For TiNi9Mo2 (R3m), I searched for the strain along [0001] under uniaxial stress that gives a transverse strain of −0.234 %, within 0.020 %. The runs used PBEsol in VASP. At the moment the only settings I can compute are -1, -0.5, +0.5 and +1 %.

Starting at −1 %, I got 0.255 %. The current value is too high. The relevant fact here is that a crystal that is stretched in one direction usually shrinks across it. Following it, the next setting is −0.5 %. That run gives 0.125 %.

A straight line through the last two runs reaches the target at about +0.88 %. The nearest available setting is +1 %, which gives −0.239 %. That is close enough to the target of −0.234 %, and I stopped there.